# The in-plane stress of WMo3Se4S4 (Pm) as a function of biaxial strain in the (001) plane

To pin down the biaxial strain in the (001) plane at which WMo3Se4S4 (Pm) had an in-plane stress of −2.39 GPa, within 0.50 GPa, a series of rev-vdW-DF2 runs was made in VASP. Only a fixed set of settings was available for the simulations: -2, -1, +1 and +2 %.

Starting at +1 %, the calculation returned 2.33 GPa. With the current value too high, the search drew on a basic fact: more stretching needs more tensile stress. Following it, the next run was made at −1 % and gave −2.54 GPa. With that, the target of −2.39 GPa was met, and the search stopped. Between the runs, the precise target of −2.39 GPa corresponded to roughly −0.94 %.